The aim is to find the biaxial strain in the (001) plane at which the mean nearest-neighbour distance of Nb5VN3 (Cm) comes to 2.0918 Å, within 0.0010 Å, using PBE calculations in Quantum ESPRESSO 7.5. The accessible settings are limited to -1.5, -0.75, 0, +0.75 and +1.5 %, and no intermediate values can be run.

A first run at +0.75 % yields 2.1107 Å. Because stretching a crystal usually moves its atoms apart, a value that is too high indicates which side to search next. The choice is 0 %, giving 2.1046 Å. Drawing a straight line through the last two results points to about -1.57 %. At -1.5 %, the nearest setting available, the result is 2.0924 Å. That result lies within the tolerance, so the search stops here after three runs.

Listed in the following table are all runs, in the order they were made.

```
strain (%)  mean nearest-neighbour distance (Å)
0.75                                     2.1107
0                                        2.1046
-1.5                                     2.0924
```